Picking from crystals that contain sulfur by bulk modulus

Goal: which of 9 crystals that contain sulfur has a bulk modulus of 57.4 GPa, within 3.0 GPa? Bulk modulus calculated one candidate at a time, with SevenNet-0 in SevenNet.

The table lists the volume per atom for each candidate. These values come from earlier calculations.

```
candidate          volume per atom (Å³)
Ge3SnS4 (Cmmm)                     21.4
K2TaNbS6 (Fm-3m)                   22.8
Ba2ZnS3 (P-6)                      37.7
EuZrS2F2 (P4mm)                    16.1
Al2Se2S (Cm)                       24.7
Ce2ZrS6 (P-3m1)                    22.6
Cd8Te4Se3S (P3m1)                  32.6
HfGeSO2 (P4/mmm)                   16.7
Li2Ga2SO3 (Pc)                     13.2
```

Among crystals that contain sulfur, earlier results link a larger volume per atom to a lower bulk modulus in most cases. The choice follows this.

1. Run 1 is Al2Se2S. Its bulk modulus comes out at 26.8 GPa.
2. Under target, so smaller volume per atom next. Candidate EuZrS2F2, volume per atom 16.1 Å³. Result: 102.1 GPa.
3. From the last two results, a straight line points to a volume per atom of about 21.2 Å³. Ran Ge3SnS4 (21.4 Å³): 55.9 GPa.

This crystal is the one we wanted. Search done after three runs.